Which of the silicon vacancies has the wanted defect formation energy

There are 9 silicon vacancies to choose from. We want one whose defect formation energy is 3.868 eV, within 0.200 eV, and we calculate one candidate at a time with MACE-MPA-0 in MACE.

We start from values found in earlier calculations. The following table gives the outward shift of the neighbours for each candidate.

```json
[
  {"candidate": "Si5Ge6Sn", "crystal structure": "Pm", "defect": "Si vacancy (site 5 of 5), cell of 23 atoms", "mean outward shift of neighbours (Å)": -0.24},
  {"candidate": "WMoSi3Ge", "crystal structure": "P4mm", "defect": "Si vacancy (next to 1 Ge, 1 Mo, 4 Si and 4 W), cell of 23 atoms", "mean outward shift of neighbours (Å)": -0.03},
  {"candidate": "MoSi3C4", "crystal structure": "Cm", "defect": "Si vacancy (site 3 of 6), cell of 31 atoms", "mean outward shift of neighbours (Å)": 0.20},
  {"candidate": "Si3Ge5", "crystal structure": "P-42m", "defect": "Si vacancy (site 1 of 2), −1% biaxial strain in the (001) plane, cell of 31 atoms", "mean outward shift of neighbours (Å)": -0.29},
  {"candidate": "TaSiC2", "crystal structure": "P3m1", "defect": "Si vacancy (site 1 of 2), +1.5% biaxial strain in the (0001) plane, cell of 31 atoms", "mean outward shift of neighbours (Å)": 0.27},
  {"candidate": "Si5Ge2C", "crystal structure": "Pmm2", "defect": "Si vacancy (site 3 of 3), cell of 31 atoms", "mean outward shift of neighbours (Å)": -0.18},
  {"candidate": "NiPtSi2", "crystal structure": "P4mm", "defect": "Si vacancy (next to 4 Ni, 2 Pt and 4 Si), cell of 31 atoms", "mean outward shift of neighbours (Å)": 0.01},
  {"candidate": "Hf3Si3N8", "crystal structure": "R3", "defect": "Si vacancy, cell of 27 atoms", "mean outward shift of neighbours (Å)": 0.32},
  {"candidate": "Ti2Si3C5", "crystal structure": "P3m1", "defect": "Si vacancy (site 1 of 3), cell of 29 atoms", "mean outward shift of neighbours (Å)": 0.42}
]
```

In earlier results for silicon vacancies, crystals with a larger outward shift of the neighbours mostly show a higher defect formation energy. The choice of candidate follows this trend.

The search opens with the Si vacancy in NiPtSi2, whose defect formation energy turns out to be 1.189 eV. Too low. To bring the value up, we move to a larger outward shift of the neighbours. The next candidate is the Si vacancy in Hf3Si3N8 with 0.32 Å, and it gives 5.905 eV. From the last two points, a straight line gives an outward shift of the neighbours of about 0.19 Å for the target. We pick the Si vacancy in MoSi3C4, whose outward shift of the neighbours of 0.20 Å is nearest, and obtain 4.847 eV. Let us take stock. The results so far, combined with the rule that guided our choices, say that the crystal we seek should have an outward shift of the neighbours between 0.01 Å and 0.20 Å. Checking the list of untried candidates, we find none in this range. The search therefore ends without a find. For comparison, the closest value seen across three runs was 4.847 eV, for the Si vacancy in MoSi3C4.